I looked for the pressure at which ZrTiNb4N6 (C2) has a density of 7.72 g/cm³, allowing 0.01 g/cm³ either way, and used PET-OMat-S in UPET 0.3.1 for every run. The available settings are 0, 3, 6 and 9 GPa. No runs are possible between or beyond these values.

My first run was at 0 GPa. It gave 7.48 g/cm³.

The value so far is too low. Since pressure raises the density, I moved to 6 GPa, which gave 7.64 g/cm³.

Drawing a straight line through the last two results, I expected the target near 9.0 GPa. The closest setting I could use was 9 GPa, which gave 7.72 g/cm³.

Since this lies within the tolerance, no further runs were needed. The search took three runs in total.